# Search among crystals that contain molybdenum for a target mean nearest-neighbour distance

The aim was to find which of 11 crystals that contain molybdenum had a mean nearest-neighbour distance of 2.62 Å, within 0.02 Å. The mean nearest-neighbour distance was calculated for one candidate at a time with RPBE in the unnamed plane-wave code. The mean atomic mass was available for all candidates before the search and is shown in the following table.

```
candidate           mean atomic mass (u)
Ba2ZnMoO6 (Fm-3m)                  53.20
NbW2Mo (Pmmm)                     139.13
HfMoN2 (P-6m2)                     75.61
WMoN (P2/m)                        97.93
TiMoN2 (P-6m2)                     42.96
Ba2MnMoO6 (I4/mmm)                 52.15
ZrMoN2 (P-6m2)                     53.80
Ba2FeMoO6 (Fm-3m)                  52.24
Al2CuMo2 (I4mm)                    61.88
CoMo (CsCl type)                   77.44
CuRh2Mo2 (I4mm)                    92.25
```

For crystals that contain molybdenum, earlier results indicated that the mean nearest-neighbour distance is mostly larger where the mean atomic mass is higher. This was used to pick candidates.

Ba2MnMoO6 was taken as the first candidate. Its mean nearest-neighbour distance was 2.18 Å.

Since the value was too low, CuRh2Mo2 was calculated next, as its mean atomic mass of 92.25 u was higher. The result was 2.71 Å.

From the last two results, a straight line pointed to a mean atomic mass of about 85.44 u. The remaining crystal closest to this was CoMo, with 77.44 u. Its result was 2.62 Å.

The search ended here, since this crystal was the one being looked for.